# Looking through crystals that contain calcium for the right mean nearest-neighbour distance

The question was which of 14 crystals that contain calcium had a mean nearest-neighbour distance of 1.824 Å, within 0.020 Å. We calculated the mean nearest-neighbour distance one candidate at a time, with rigid-ion Morse in LAMMPS.

This was the mean atomic mass we already knew for each candidate:

```
candidate,structure,mean atomic mass (u)
Sr7CaSn8O24,Pm-3m,49.68
BaCa3Ti4O12,Im-3m,32.05
Sr3Ca2O5,C2/m,42.30
Ba4CaSn5O15,P4/mmm,56.92
Ba3SrCa2O6,P-62m,56.31
Ca2SiO4,Pnma,24.61
CaZrO3,Cmcm,35.86
BaSrCaMgSn2O8,P3m1,46.77
Ca3TiCoO6,R-3c,29.37
Ba3Sr2CaO6,P-62m,60.28
SrCaSn2O6,Amm2,46.11
BaSrCa2Ti4O12,I4/mmm,34.43
BaCaZr2O6,Pmm2,45.59
CaMgSn2O6,R3,39.78
```

For crystals that contain calcium, earlier results suggested that when the mean atomic mass was higher, the mean nearest-neighbour distance was mostly larger too. That steered the choice.

The first candidate was BaSrCaMgSn2O8, and its mean nearest-neighbour distance came out as 2.040 Å.

It was too high, so we went for a crystal with a lower mean atomic mass. That was CaZrO3, at 35.86 u, and it came out at 2.156 Å.

The result for CaZrO3 moved away from the target, against the rule of thumb, so mean atomic mass was not all that mattered. We went on with the search. Since the result was above the target, we moved to a lower mean atomic mass and took Ca3TiCoO6 (29.37 u), which gave 2.067 Å.

To bring the value down, the next pick had a lower mean atomic mass. It was Ca2SiO4, whose mean atomic mass was 24.61 u, and the result was 1.813 Å.

So this was the crystal we had been looking for.